## Finding the share of Ca replaced by Mg that gives CaNiH3 (cubic perovskite) a target mean nearest-neighbour distance

The aim was a mean nearest-neighbour distance of 1.794 Å for CaNiH3 (cubic perovskite), to within 0.005 Å, by adjusting the share of Ca replaced by Mg. The calculations used PBEsol in VASP 6.6.1. Runs are possible at 0, 33.3, 66.7 and 100 % and at no other settings.

At 66.7 %, the calculation gives 1.813 Å. Because the result is too high and the trend is not yet known, I ran a second calculation at 100 %. The result was 1.793 Å. That is close enough to the target of 1.794 Å, and the search concludes after two runs.